A search was made for the pressure at which the density of HfSe2 (CdI2 type) equals 7.396 g/cm³ to within 0.040 g/cm³, using r2SCAN+D3(BJ) as implemented in the unnamed plane-wave code. Calculations are available only at 0, 1, 2, 3 and 4 GPa, so the search is confined to these settings.

The search begins at 1 GPa, where the value is 7.611 g/cm³. It is known that pressure raises the density. As the result so far was too high, the search continued with 0 GPa, yielding 7.383 g/cm³.

This lies within the tolerance, and the search ended there. An interpolation between the calculated points places an exact value of 7.396 g/cm³ near 0.06 GPa.